Task: find the strain along a shortest lattice vector under uniaxial stress at which the band gap of HfSeS (single layer) reaches 0.55 eV, within 0.01 eV. Calculations with LDA in GPAW. Runs are available only at -1.6, -0.8, 0, +0.8 and +1.6 %.

The first calculation, at -0.8 %, gives 0.47 eV. To see which way to go from a value that is too low, run at -1.6 %. It gives 0.40 eV.

Estimate by straight line: +0.11 %. Next run at 0 %: 0.55 eV. The result is close enough to 0.55 eV. Search ends.

Table of runs, in the sequence in which they were carried out:

| strain (%) | band gap (eV) |
|---|---|
| -0.8 | 0.47 |
| -1.6 | 0.40 |
| 0 | 0.55 |